### Determining the biaxial strain in the (0001) plane needed for a given density of AlB2PN2 (P3m1)

Here the aim is to adjust the biaxial strain in the (0001) plane until the density of AlB2PN2 (P3m1) comes within 0.008 g/cm³ of 3.074 g/cm³. Each run is a calculation with PET-OMat-S in UPET. It should be kept in mind that runs are possible at -1.5, -0.75, 0, +0.75 and +1.5 % and at no other settings.

The first run, at 0 %, gives 3.099 g/cm³. The value so far is too high. We know that stretching a crystal usually lowers its density, so the next setting to try is +1.5 %. It gives 3.016 g/cm³.

If we draw a straight line through the last two runs, it meets the target at roughly +0.45 %. We therefore take the nearest available setting, +0.75 %, and obtain 3.057 g/cm³. This search finds no suitable setting. The target of 3.074 g/cm³ lies between the results of the neighbouring settings 0 % and +0.75 %, and both are outside the tolerance. The result of +0.75 %, 3.057 g/cm³, is the closer one. If we draw a straight line between the two results, it reaches the target at about +0.45 %.